The task is to find the pressure at which the maximum zone-centre phonon frequency without LO shift of SrTiO3 (P4mm) reaches 591.0 cm⁻¹, within 5.0 cm⁻¹. This is determined by calculations with PBEsol in VASP. Calculations are available only at the following settings: 0, 5, 10, 15 and 20 GPa.

A first calculation at 0 GPa yields 545.1 cm⁻¹.

Starting from an end setting gave a result that is too low. The search therefore proceeds in the one direction left open, to 5 GPa, where the result is 564.9 cm⁻¹.

The linear estimate is 11.6 GPa. The next run is therefore at 10 GPa, and it gives 593.4 cm⁻¹.

The deviation from the target is within the tolerance, which ends the search.